Which of 10 crystals that contain barium has a minimum direct gap of 1.07 eV, to within 0.10 eV? The minimum direct gap is calculated with r2SCAN in VASP 6.6.1, one candidate at a time.

Values of volume per atom for the candidates come from earlier calculations and are given below.

```json
[
  {"candidate": "Ba3SbN", "structure": "P6_3/mmc", "volume per atom (Å³)": 33.270},
  {"candidate": "Ba3Sr5Ti8O24", "structure": "P4/mmm", "volume per atom (Å³)": 12.280},
  {"candidate": "BaMoSe4", "structure": "I4_1/a", "volume per atom (Å³)": 32.478},
  {"candidate": "BaPbF6", "structure": "R-3m", "volume per atom (Å³)": 15.811},
  {"candidate": "BaAlBO3F2", "structure": "P-62c", "volume per atom (Å³)": 12.086},
  {"candidate": "BaLaTiAlO6", "structure": "F-43m", "volume per atom (Å³)": 11.815},
  {"candidate": "BaSe", "structure": "CsCl type", "volume per atom (Å³)": 31.476},
  {"candidate": "Ba2HfSe4", "structure": "I4/mmm", "volume per atom (Å³)": 31.141},
  {"candidate": "Ba2ZnB2O6", "structure": "R-3m", "volume per atom (Å³)": 12.507},
  {"candidate": "Ba2WPbO6", "structure": "I4/m", "volume per atom (Å³)": 16.153}
]
```

For crystals that contain barium, earlier results link a larger volume per atom with a smaller minimum direct gap in most cases. That trend steers the choice of candidate.

For BaAlBO3F2, the first candidate, the minimum direct gap is 7.36 eV. Since the value is too high, Ba3SbN is chosen for its larger volume per atom of 33.270 Å³. Its result is 1.12 eV. This crystal is the one sought. The search is complete after two runs.